Setting the mean nearest-neighbour distance of GaP (zinc blende) through control of share of P replaced by N

Calculations with PET-MAD-S 1.6 in UPET 0.3.1 serve to establish the share of P replaced by N at which GaP (zinc blende) attains a mean nearest-neighbour distance of 2.28 Å, within 0.04 Å. The available runs are restricted to the settings 0, 25, 50, 75 and 100 %.

Starting at 50 %, the calculation returns 2.10 Å. This is below the target, and a single run does not show in which direction to move. A second run is therefore made at 75 %. It gives 2.03 Å. The direction of the last step was wrong. A run at 25 %, on the other side, gives 2.16 Å. The last step brought the result closer without reaching the target. A further step to 0 % gives 2.36 Å. No available setting reproduces the target of 2.28 Å within the tolerance. It lies between the results for the neighbouring settings 0 % and 25 %, of which 0 % is closer, with 2.36 Å. Linear interpolation between the two gives about 10 %.

A record of all runs, in the sequence performed, is given in the table below.

| share replaced (%) | mean nearest-neighbour distance (Å) |
|---|---|
| 50 | 2.10 |
| 75 | 2.03 |
| 25 | 2.16 |
| 0 | 2.36 |